# Finding the biaxial strain in the (001) plane at which Ga3AlAs4 (P-4m2) reaches a target density

The density of Ga3AlAs4 (P-4m2) should come to 4.685 g/cm³, within 0.008 g/cm³. Calculations in UPET with PET-OMat-S show at which biaxial strain in the (001) plane this happens. Runs are possible only at -1, 0, +1 and +2 %.

At −1 %, the first result is 4.738 g/cm³.

The value so far is too high. Since stretching a crystal usually lowers its density, the next run uses +1 %. It gives 4.633 g/cm³.

By a straight line through the two latest runs, the target falls at about 0.0 %. The closest setting, 0 %, yields 4.684 g/cm³.

The result is close enough to the target of 4.685 g/cm³. The search stops here.

The table below lists all runs in the order in which they were made.

```
strain (%)  density (g/cm³)
−1                    4.738
1                     4.633
0                     4.684
```